# Finding the pressure that gives Ti5Si3Ge2 (P2/m) a chosen mean nearest-neighbour distance

The aim is to set the pressure so that Ti5Si3Ge2 (P2/m) reaches a mean nearest-neighbour distance of 2.7002 Å, to within 0.0010 Å. Calculations with r2SCAN in VASP 6.6.1 are used for this. We can only run the calculations at 0, 1.5, 3 and 4.5 GPa.

We start at 0 GPa. The result is 2.7087 Å. So far the value is too high. Since pressure usually brings the atoms closer together, the search moves to 1.5 GPa. The result is 2.7000 Å.

The result falls within the tolerance. No further runs are needed. If the runs are interpolated, exactly 2.7002 Å falls at about 1.47 GPa.